Task: find the pressure at which the Poisson's ratio of KTaO3 (cubic perovskite) reaches 0.2529, within 0.0007. Calculations use PBEsol in Quantum ESPRESSO. No settings other than 0, 2, 4 and 6 GPa can be run.

Starting at 2 GPa, the result is 0.2441.

Too low. With one point the trend is unknown, so 6 GPa is tried next, giving 0.2527.

This is within tolerance of the target, and the search ends.